The task is to find, among 12 crystals that contain selenium, one with a refractive index of 2.915 to within 0.030. Candidates are calculated one by one with EV93 in VASP 6.6.1. Structural relaxation had been carried out earlier with r2SCAN.

The table below lists the band gap for each candidate, taken from earlier calculations.

```
candidate    structure  band gap (eV)
MgAl2Se4         I-42m            2.7
ZnSe          wurtzite            2.0
Sr2Cu2SeSF2       P4mm            1.9
W3SeO12            R-3            2.1
AlAgSe2           P3m1            1.4
WSe3O12            R-3            1.3
Mg2CdSeS2       Cmc2_1            3.1
GeSe2            I-42d            2.0
Al2GeSe          I-42d            1.6
Zn2SeS              Cm            2.4
Sr2Li2SeSF2       P4mm            3.9
MgGa2Se4         I-42m            1.8
```

The choice is guided by earlier results for crystals that contain selenium, in which a larger band gap is mostly accompanied by a lower refractive index.

Mg2CdSeS2 is taken first. Its refractive index is 2.087.

The result falls short of the target. The next candidate is therefore AlAgSe2, whose band gap is smaller at 1.4 eV, and it yields 2.927.

That result is within the tolerance, and this crystal is therefore the one sought.